The question here is which of 15 oxygen interstitials in crystals that contain silicon has a defect formation energy of −3.69 eV, to within 0.20 eV. I calculated the defect formation energy of the candidates one after another with SevenNet-0, using SevenNet 0.13.0. Table 1 lists the maximum shift of a host atom of each candidate, taken from earlier calculations.

| candidate | crystal structure | defect | max. shift of a host atom (Å) |
|---|---|---|---|
| NaAlSi | P4/nmm | O interstitial, cell of 25 atoms | 0.34 |
| YScSi2O7 | C2 | O interstitial, cell of 34 atoms | 0.85 |
| Si6Ge3Sn | Imm2 | O interstitial, cell of 31 atoms | 0.46 |
| Mg2SiSnO6 | R3 | O interstitial, cell of 41 atoms | 0.69 |
| Zr2Ti2Si3Ge | Pm | O interstitial, cell of 33 atoms | 0.33 |
| LiSiNO | Pca2_1 | O interstitial, cell of 33 atoms | 0.40 |
| Si3GeO8 | C2 | O interstitial, cell of 25 atoms | 0.64 |
| Mg14SiSb | P-6m2 | O interstitial, cell of 33 atoms | 0.12 |
| SrSi2 | I4_1/amd | O interstitial, cell of 31 atoms | 0.33 |
| Li2SiO3 | Cmc2_1 | O interstitial, cell of 49 atoms | 0.74 |
| SiGeO4 | Cmmm | O interstitial, cell of 25 atoms | 0.70 |
| Si | Ia-3 | O interstitial, cell of 33 atoms | 0.40 |
| SiGe3 | P3m1 | O interstitial, cell of 33 atoms | 0.50 |
| Pd2PtIrSi4 | Pm | O interstitial, cell of 33 atoms | 0.45 |
| SiGe5N8 | I-4 | O interstitial, cell of 29 atoms | 0.52 |

For oxygen interstitials in crystals that contain silicon, previous results indicate that the defect formation energy is mostly higher when the maximum shift of a host atom is larger. This guided my selection.

1. I started the search with the O interstitial in Li2SiO3, whose defect formation energy came out as 1.88 eV.
2. This is too high, so I turned to a crystal with a smaller maximum shift of a host atom: the O interstitial in SrSi2, whose maximum shift of a host atom is 0.33 Å. It gave −3.70 eV.

With this result inside the tolerance, I identified this crystal as the one sought.